My goal was a volume per atom of 10.762 Å³ for NbN (NiAs type), within 0.020 Å³, by adjusting the share of N replaced by C. I did the calculations in UPET at the PET-OMAD-S level. The settings available to me are 0, 33.3, 66.7, 83.3 and 100 %, and nothing in between.

I began with 0 %, which gave 10.450 Å³. The value from my first run was too low, and that run had used the last setting available in that direction. That left one side only, so I tried 66.7 % and got 10.755 Å³. Close enough to the target, so I stopped here.